Data on Si7SnC8 (P3m1): electronic permittivity versus strain along [0001] under uniaxial stress

Calculations with PBEsol in the unnamed plane-wave code were used to determine at which strain along [0001] under uniaxial stress the electronic permittivity of Si7SnC8 (P3m1) comes to 7.453, within 0.005. Runs are available at -3, -2, -1 and 0 % and at no other settings, which means the setting in question can only be one of these.

A first calculation at 0 % yields 7.548. With the first run placed at an extreme setting and its result too high, the remaining choices all lay on one side of it. The search therefore continued with -1 %, and the result there was 7.510.

Continuing in the same direction, the next run at -2 % gives 7.475. Drawing a straight line through the two most recent points puts the target at roughly -2.6 %, and the run at -3 %, the nearest available setting, yields 7.455. The result is within the tolerance of the target, which concludes the search.